### Finding the biaxial strain in the (001) plane that gives Ti2N (I4_1/amd) the wanted density

We look for the biaxial strain in the (001) plane that gives Ti2N (I4_1/amd) a density of 4.833 g/cm³, within 0.010 g/cm³, using PBE calculations in VASP 6.6.1. The settings that can be run are -1.6, -0.8, 0, +0.8 and +1.6 %, and nothing in between.

The first run, at 0 %, gives 4.773 g/cm³.
So far the result is too low, and it is known that stretching a crystal usually lowers its density. The search therefore continues with -1.6 % and obtains 4.884 g/cm³.
A straight line through the last two runs reaches the target at about -0.86 %. The nearest available setting is -0.8 %, which gives 4.828 g/cm³.
Since this is within the tolerance, no further runs are needed. In total the search took three runs.